At which pressure does the lattice parameter c of Pb5Te4S (I4/mmm) come to 31.3841 Å, within 0.0400 Å? I used PBE calculations in CP2K 2026.2 to find out. Only the settings 0, 1, 2, 3 and 4 GPa are open to calculation here.

A first calculation at 0 GPa gives 32.2767 Å. So far the value is too high. Since pressure usually shortens the lattice parameters, I moved to 1 GPa, which gives 32.0226 Å.

Not yet far enough, though in the right direction. At 2 GPa the result is 31.7934 Å. Drawing a straight line through the last two points puts the target at about 3.8 GPa. At 4 GPa, the closest available setting, the result is 31.4026 Å. This is within the tolerance, so I ended the search here.